Our goal is a crystal with a bulk modulus of 118 GPa, within 10 GPa, chosen from 11 elemental crystals. The calculations use rev-vdW-DF2 in CP2K, and we run them for one candidate at a time.

The table below lists the mean nearest-neighbour distance of each candidate, known from earlier calculations.

| candidate | structure | mean nearest-neighbour distance (Å) |
|---|---|---|
| Bi | Pm-3m | 3.299 |
| Re | fcc | 2.755 |
| Hf | fcc | 3.154 |
| Tl | bcc | 3.410 |
| Si | diamond | 2.363 |
| C | diamond | 1.549 |
| Ti | P6/mmm | 2.688 |
| Se | Pm-3m | 2.838 |
| Ti | hcp | 2.858 |
| Mo | bcc | 2.734 |
| Sb | Pm-3m | 3.145 |

Let us use what is already known about elemental crystals. For these crystals, earlier results show that a larger mean nearest-neighbour distance mostly comes with a lower bulk modulus, and this helps us decide which candidate to try.

We start with Bi, whose bulk modulus comes out as 45 GPa. Too low, so next comes Sb with a smaller mean nearest-neighbour distance of 3.145 Å, giving 51 GPa. Too low. So the next pick has a smaller mean nearest-neighbour distance. Ti (hcp), with 2.858 Å, gives 118 GPa. This matches the target of 118 GPa, so this crystal is the one we were looking for. The search took three runs.